**Reaching a target in-plane stress in SiO2 (C2/c) by varying the biaxial strain in the (010) plane**

Goal: an in-plane stress of 1.285 GPa for SiO2 (C2/c), within 0.100 GPa, by choosing the biaxial strain in the (010) plane. Method: AM05, run in VASP. Only the settings -1.6, -0.8, +0.8 and +1.6 % are open to us.

First run: at +0.8 %, the result is 0.690 GPa. At this point the value is too low. A known fact helps here: more stretching needs more tensile stress. It points the search toward +1.6 %. The value for +1.6 % is 1.333 GPa. This falls within the tolerance. No further runs are needed. An interpolation between runs places exactly 1.285 GPa at about +1.540 %.